Selecting from crystals that contain lead by minimum direct gap

The target is a minimum direct gap of 1.7 eV within 0.1 eV. Candidates are 13 crystals that contain lead, calculated successively with PBEsol in Quantum ESPRESSO. The formation energy of each candidate is known from earlier calculations, as listed below.

```
candidate              structure  formation energy (eV/atom)
KPbBr3          cubic perovskite                       -1.29
SrZr2Nb2Pb2O12              R-3m                       -2.70
HfTi2Pb3O9                    Pm                       -2.45
HfTiPb2O6                    R3m                       -2.51
Mg2Pb3SeS4                   R3m                       -0.86
K2SnPbCl6                 P4/mmm                       -1.42
Nb2PbO6                       R3                       -2.43
CdPbSe2                       Cm                       -0.50
LaTiAlPbO6              P4_2/mmc                       -2.87
GaPb2SbO6                 P4/mmm                       -1.39
PbZrO3                      Pbam                       -2.56
BaZrHfPbO6                   I-4                       -3.01
Mg4SiPbO8                  F-43m                       -2.34
```

Among crystals that contain lead, a higher formation energy has mostly gone with a smaller minimum direct gap in earlier results, and this guides the search.

1. Mg2Pb3SeS4 is tried first, with a minimum direct gap of 0.7 eV.
2. The result falls short of the target. Next is K2SnPbCl6, with a lower formation energy of -1.42 eV/atom, which yields 1.0 eV.
3. A straight line through the last two results puts the target at a formation energy of about -2.73 eV/atom. Of the remaining candidates, SrZr2Nb2Pb2O12 (-2.70 eV/atom) comes nearest and gives 2.2 eV.
4. Joining the last two results by a straight line gives a formation energy of about -2.17 eV/atom for the target. Mg4SiPbO8, with -2.34 eV/atom, is nearest and gives 1.8 eV.

This is the crystal sought, found after four runs.